In-plane stress of Al2SbAs (P3m1) as a function of biaxial strain in the (0001) plane

This section determines, by PBEsol calculations in VASP, the biaxial strain in the (0001) plane that brings the in-plane stress of Al2SbAs (P3m1) to −3.035 GPa within 0.300 GPa. Only the settings -2, -1, +1 and +2 % can be computed.

The first run, at +1 %, gives 1.287 GPa. The setting −2 % is chosen next, since the value so far is too high and more stretching needs more tensile stress. The calculation at −2 % gives −2.834 GPa. The deviation from −3.035 GPa is within the tolerance. The search is complete after two runs.